**Band gap of InFe3O6 (R3) as a function of biaxial strain in the (0001) plane**

The question considered here is at which biaxial strain in the (0001) plane the band gap of InFe3O6 (R3) reaches 0.339 eV, to within 0.006 eV. It is answered by calculations with PBEsol in VASP. Calculations can be performed only at the following settings: -2, -1, 0, +1 and +2 %.

A first calculation at 0 % yields 0.412 eV.
As the result is too high and its dependence on the setting is not yet known, a second run is carried out at +1 %. The value obtained is 0.437 eV.
A linear estimate from the last two results places the target near -2.9 %. The run is therefore made at -2 %, the closest setting available, and yields 0.336 eV.
The result is thus close enough to the target, and the search is complete after three runs.